The goal is to find the strain along [11-20] under uniaxial stress that brings the volume per atom of MgZnO2 (R3m) to 12.34 Å³, with a tolerance of 0.01 Å³. Each run is a PET-OMat-S calculation in UPET 0.3.1. The settings you can choose from are 0, +0.75, +1.5 and +2.25 %, and nothing in between can be run.

Starting at 0 %, we obtain 12.31 Å³. So far the value is too low. Since stretching a crystal usually gives it more volume, the next run uses +0.75 %, which gives 12.34 Å³. That meets the target of 12.34 Å³ within the tolerance, and the search ends.